Adjusting biaxial strain in its plane to reach a given mean nearest-neighbour distance in SnS2 (single layer)

The biaxial strain in its plane that brings the mean nearest-neighbour distance of SnS2 (single layer) to 2.6459 Å ± 0.0020 Å is sought, using PBE in CP2K 2026.2. Only the following settings are available for runs: 0, +0.75, +1.5 and +3 %.

Starting at 0 % gives 2.6145 Å. Stretching a crystal usually moves its atoms apart. As the value is too low, +0.75 % is the next setting to try. It gives 2.6225 Å. From a straight line through the last two points, the target lies near +2.94 %. At +3 %, the nearest setting, the result is 2.6469 Å. The target is met within the tolerance, which ends the search.

Below, the runs appear in the order in which they were made, with their results.

| strain (%) | mean nearest-neighbour distance (Å) |
|---|---|
| 0 | 2.6145 |
| 0.75 | 2.6225 |
| 3 | 2.6469 |